## Searching crystals that contain zinc for a chosen effective electron mass

Calculations with PBEsol in SIESTA search 16 crystals that contain zinc for an effective electron mass of 0.394 mₑ, within 0.020 mₑ, one candidate at a time.

For each candidate, earlier calculations already provide the band gap. The following table summarises these values.

\begin{tabular}{lr}
\hline
candidate & band gap (eV) \\
\hline
Mg3ZnCd2O6 (P1) & 1.28 \\
Cs2MgZnF6 (Fm-3m) & 5.50 \\
ZnCdHgTe3 (Imm2) & 0.32 \\
Mg5ZnHg2Se4S4 (Imm2) & 1.44 \\
Zn2Cd2HgSe4S (Cm) & 0.46 \\
MgZn5S6 (P3m1) & 2.35 \\
Mg2ZnHg3O6 (C2/m) & 1.42 \\
ZnCu2SiS4 (I-4) & 1.92 \\
Mg3Zn4O7 (Imm2) & 1.70 \\
Li4Zn4AsP3 (P-43m) & 0.96 \\
Zn2PI (P3m1) & 0.91 \\
Cs2ZnCl4 (P2\_1/m) & 4.68 \\
Ca2ZnN2 (I4/mmm) & 0.64 \\
MgSc2ZnAl2O8 (Imm2) & 3.78 \\
Zn4TeSeS2 (R3m) & 0.31 \\
ZnSiN2 (R-3m) & 2.44 \\
\hline
\end{tabular}

The choice follows a trend from earlier results for crystals that contain zinc: those with a larger band gap mostly have a larger effective electron mass.

First in line is Cs2MgZnF6, with a calculated effective electron mass of 0.451 mₑ.

That is too high, so the next candidate has a smaller band gap: Cs2ZnCl4, at 4.68 eV. It gives 0.428 mₑ.

The last two results, joined by a straight line, reach the target at a band gap of about 3.47 eV. Next comes MgSc2ZnAl2O8, the closest left at 3.78 eV, which gives 0.396 mₑ.

The search ends with MgSc2ZnAl2O8, whose value of 0.396 mₑ meets the target after three runs.